This section searches for the biaxial strain in the (10-10) plane that gives InGaZnO4 (R3m) a minimum direct gap of 2.703 eV, with a tolerance of 0.006 eV. All runs use TASK, as implemented in VASP. Before these calculations, all structures had been relaxed with HSE06. The available settings are limited to 0, +0.5, +1 and +1.5 %.

The search begins at +1.5 %, with a result of 2.580 eV.
The first run sat at the limit of the available settings and fell short of the target. The next run, with +0.5 %, gives 2.668 eV.
Drawing a straight line through the last two results gives about +0.10 % for the target. We use 0 %, the nearest available setting, and obtain 2.705 eV.
The result lies within the tolerance, so the search stops here.

Below, the runs described in this section are listed in the order of execution.

| strain (%) | minimum direct gap (eV) |
|---|---|
| 1.5 | 2.580 |
| 0.5 | 2.668 |
| 0 | 2.705 |